# YZnIn (Imma): finding the right strain along [010] under uniaxial stress for a target uniaxial stress

Here's the question. At what strain along [010] under uniaxial stress does the uniaxial stress of YZnIn (Imma) reach −2.97 GPa, within 0.30 GPa? We answer it with PBE calculations in Quantum ESPRESSO. We can't pick any setting we like. We can run at -3, -1.5, +1.5 and +3 %, and only there.

We start at +1.5 %. That gives 1.34 GPa. Our value is too high. Because more stretching needs more tensile stress, the next step is −1.5 %. It gives −1.53 GPa. Put a straight line through those two points. The target sits at roughly −3.0 %. We run −3 %, the nearest setting, and get −2.97 GPa. That is inside the tolerance. We end the search after three runs.